For AlNi (CsCl type) we ask which pressure gives a mean nearest-neighbour distance of 2.4725 Å within 0.0010 Å. The answer comes from a series of PBEsol calculations carried out in the unnamed plane-wave code. Our choice is restricted to 0, 1.5, 3 and 6 GPa, because these are the only settings at which a run can be done.

At 0 GPa, the starting point, the result is 2.4789 Å. The current value is too high, and since pressure usually brings the atoms closer together, we choose 1.5 GPa for the next run. It yields 2.4719 Å. That is within the tolerance, and the search ends here. If we interpolate between the runs, the value of exactly 2.4725 Å falls at about 1.37 GPa.